### Ga4TeSeS2 (single layer): share of Ga replaced by Al required for a target lattice parameter a

Search over the share of Ga replaced by Al for Ga4TeSeS2 (single layer), target lattice parameter a 3.7222 Å, tolerance 0.0020 Å. Method PBEsol, program GPAW. Only the following settings are open for runs: 0, 25, 50, 75 and 100 %.

The first calculation, at 50 %, yields 3.7365 Å. Too high. One run does not show which way to go, so a second run at 0 %: 3.7536 Å. From a linear estimate through the last two points, the target lies at about 92 %. The nearest setting available is 100 %, which gives 3.7209 Å. That meets the target 3.7222 Å within tolerance. Search stopped after three runs.